Among 11 crystals of space group C2, the search looks for one with a formation energy of -0.768 eV/atom (within 0.100 eV/atom). Each candidate is calculated separately with PBEsol in the unnamed code. The table below lists the mean nearest-neighbour distance of each candidate, taken from earlier calculations.

```
candidate	mean nearest-neighbour distance (Å)
LiTaP3HO10	1.5427
Au5Sn	2.8888
CoPd5C2	1.9614
ZnSi2GeO7	1.6805
Mg3ZnTe2Se2	2.5505
NbW2CN2	2.1833
Si5Sn7	2.5382
CuAuSn6Bi2	2.7934
Y2ScCuAg2O6	2.0148
Zn2Ge2Sb3P	2.4519
TiSi2GeO8	1.6507
```

Earlier results for crystals of space group C2 show that those with a larger mean nearest-neighbour distance mostly have a higher formation energy. This guides the choice of candidates.

The search begins with Zn2Ge2Sb3P, which gives -0.011 eV/atom.

That is above the target. The next candidate therefore has a smaller mean nearest-neighbour distance: NbW2CN2, at 2.1833 Å, which gives -0.637 eV/atom.

By a linear estimate from the last two results, the target corresponds to a mean nearest-neighbour distance near 2.1271 Å. The closest remaining candidate is Y2ScCuAg2O6 (2.0148 Å), which yields -2.322 eV/atom.

The search ends here without a match. Judging by the results so far and by the rule that guided the search, the wanted crystal should have a mean nearest-neighbour distance between 2.0148 Å and 2.1833 Å, but none of the untried candidates lies in that range. The closest result was that of NbW2CN2, at -0.637 eV/atom.